**Finding the share of Pb replaced by Sn that gives Pb2TeSe (P4/mmm) the wanted volume per atom**

For Pb2TeSe (P4/mmm), we search for the share of Pb replaced by Sn that gives a volume per atom of 28.6 Å³, with a tolerance of 0.1 Å³. The calculations use LDA in VASP 6.6.1. You can pick from 0, 25, 50, 75 and 100 %, and no other settings are possible for the runs.

At 0 %, our first calculation gives 30.2 Å³.

The first run, at the outermost setting, gave a value that is too high. With that, the search can only move in one direction. Next comes 50 %, with a result of 29.2 Å³.

A linear estimate from the last two runs points to about 80 %. We take 75 %, the closest available setting, and get 28.6 Å³.

This value is close enough to the target, and we stop after three runs.